This section finds the pressure giving Ru (hcp) a Fermi velocity of 6.74 ×10⁵ m/s, within 0.02 ×10⁵ m/s, using PBE calculations in FLEUR. All structures had been relaxed beforehand using PBEsol. The data set contains runs at 0, 4, 8, 12 and 16 GPa and at no other settings.

The first run, at 0 GPa, gives 6.56 ×10⁵ m/s.

After the first run, at a boundary setting, the value fell short of the target. The search continues on the one remaining side with 4 GPa, which yields 6.65 ×10⁵ m/s.

A straight line through the last two runs reaches the target at about 8.0 GPa. The nearest available setting is 8 GPa, which gives 6.74 ×10⁵ m/s.

The result matches 6.74 ×10⁵ m/s within the tolerance. The search ends after three runs.